The target is a volume per atom of 21.13 Å³ for LiMgIn2 (F-43m), within 0.10 Å³. To find the pressure that gives it, runs with PBEsol in Quantum ESPRESSO were made. For this search, the permitted settings are 0, 1.5, 3 and 6 GPa and no others.

With the first setting, 6 GPa, the value is 19.42 Å³.

So far the value is too low. Since pressure lowers the volume per atom, the next setting lies on the side that corrects this, and 1.5 GPa gives 21.11 Å³. That is close enough to 21.13 Å³, so the search stops after two runs.